Question: at which share of Sr replaced by Zr does the lattice parameter a of SrCd (CsCl type) reach 4.069 Å, within 0.004 Å? The answer is obtained from PBE calculations in Quantum ESPRESSO 7.5. Calculations are available only at 0, 3.7, 6.25 and 12.5 %.

The first run, at 12.5 %, gives 3.990 Å.

The value from the first run, taken at the outermost setting, was too low. This left one side of the range open, and 6.25 % was tried next, with the result 4.030 Å.

By a linear estimate from the two latest runs, the target lies at about 0.2 %. The run is made at 0 %, the nearest possible setting, and gives 4.072 Å.

This satisfies the tolerance for the target value 4.069 Å, and the search ends after three runs.

All runs described above are listed below in the order in which they were carried out.

| share replaced (%) | a (Å) |
|---|---|
| 12.5 | 3.990 |
| 6.25 | 4.030 |
| 0 | 4.072 |